The volume per atom of Cu2O (Pn-3m) should come to 12.706 Å³, within 0.200 Å³. The question is which share of Cu replaced by Ag achieves this, and PET-OMAD-S calculations in UPET settle it. The calculations could be run only at 0, 25, 50, 75 and 100 %.

At 100 %, the first calculation yields 17.421 Å³. The first run sat at one end of the range of settings, and its result came out too high. That leaves settings on one side only. The next run, at 50 %, gives 14.838 Å³. The last two runs define a straight line. It hits the target at roughly 9 %. At 0 %, the nearest setting, the value is 12.568 Å³. This meets the target closely enough, and the search ends.